Calculations with PBE, performed in VASP, are used to find the pressure at which AgCl (rock salt) has a minimum direct gap of 3.250 eV, allowing a deviation of 0.020 eV. Calculations are available only at the settings 0, 2, 4, 6 and 8 GPa.

At 0 GPa, the first calculation yields 2.906 eV. The result of the first run, made at an end of the range, is too low. Only settings on one side are left, and 2 GPa comes next, giving 3.030 eV.

A straight line fitted to the previous two runs crosses the target at about 5.5 GPa. The next calculation uses the closest available setting, 6 GPa, and yields 3.252 eV. This is close enough to the target of 3.250 eV, and the search stops.